Matching a chosen mean nearest-neighbour distance within crystals of space group Pm

Aim: find among 12 crystals of space group Pm one whose mean nearest-neighbour distance is 2.74 Å, within 0.03 Å. Candidates are run one by one with rVV10 in the unnamed plane-wave code. For guidance, the known mean atomic mass of each candidate:

```
candidate     mean atomic mass (u)
Ga2TeSe                         87
W3MoTe4Se4                     123
Mo4Te7Se                       113
SnPb3TeSe3                     138
ZrW2MoTe8                      131
Bi4Te2SeS3                     127
Sn2Pb6Te3Se5                   141
HfTiS6                          52
VMo3Te8                        113
HfTiIr2Si4                      90
Bi2Sb2Te3S3                    114
CrMoSe6                         78
```

The choice is steered by earlier results for crystals of space group Pm, in which mean atomic mass and mean nearest-neighbour distance mostly rise together, a higher mean atomic mass going with a larger mean nearest-neighbour distance.

The calculation for Ga2TeSe, the first candidate, gives 2.54 Å.

Since that is too low, Mo4Te7Se is run next for its higher mean atomic mass (113 u). It gives 2.72 Å.

This is the crystal we were looking for, so the search stops here.